### Determination of the share of Zn replaced by Cd that yields a target lattice parameter c in ZnSe (P6_222)

This study seeks the share of Zn replaced by Cd that brings the lattice parameter c of ZnSe (P6_222) to 9.353 Å, within 0.040 Å, by means of r2SCAN calculations with the unnamed plane-wave code. The available runs are restricted to settings of 0, 33.3, 66.7, 83.3 and 100 %.

We begin at 0 %, which gives 9.086 Å. A result that is too low at the outermost setting leaves only one direction open. The subsequent run therefore used 66.7 %, for which the value was 9.649 Å. From a linear estimate through the last two points, the target is expected near 32 %. We therefore run at 33.3 %, the closest available setting, and obtain 9.365 Å. This value lies within the tolerance, and the search therefore ends after three runs.